The aim here is to find the thickness of a film with (001) faces at which Al2Co (I4/mmm) has a work function of 3.22 eV, give or take 0.05 eV, using calculations with r2SCAN in the unnamed code. The choice is limited, as the calculations can be carried out only at 4.1, 8.3, 12.4 and 16.6 Å.

A first calculation at 4.1 Å comes out at 3.82 eV. The search began at an extreme setting, and the result came out too high. That leaves settings on one side only. Trying 8.3 Å next gives 3.20 eV. That lies within the tolerance, and no further runs are needed.